Calculations with WC in FLEUR are used to search 9 crystals of space group I-4 for one with a minimum direct gap of 1.787 eV, within 0.060 eV. Only one candidate is calculated at a time. The calculations were performed on structures previously relaxed with PBEsol.

The search is guided by the mean atomic mass, which is known for each candidate and given in the table below.

| candidate | mean atomic mass (u) |
|---|---|
| Al2CdS4 | 42.09 |
| AlGaIn2N4 | 47.80 |
| Al5As4P | 46.56 |
| TiSnS4 | 49.14 |
| HfTiS4 | 59.10 |
| GaInCu2S4 | 54.98 |
| AlGa4As5 | 68.05 |
| AlCdSbS4 | 55.63 |
| Ga2HgSe4 | 93.70 |

For crystals of space group I-4, earlier results indicate that the minimum direct gap is mostly smaller where the mean atomic mass is higher. This trend is used in choosing the next candidate.

The search is begun with AlGaIn2N4, for which 0.940 eV is obtained. This is too low, so a crystal with a lower mean atomic mass is taken next: Al2CdS4, whose mean atomic mass is 42.09 u. It gives 2.848 eV. The linear estimate from the last two results is a mean atomic mass of about 45.27 u. Since Al5As4P, at 46.56 u, is the closest candidate remaining, it is calculated next, giving 1.777 eV. This result is within the tolerance of the target, so the search among the crystals is complete.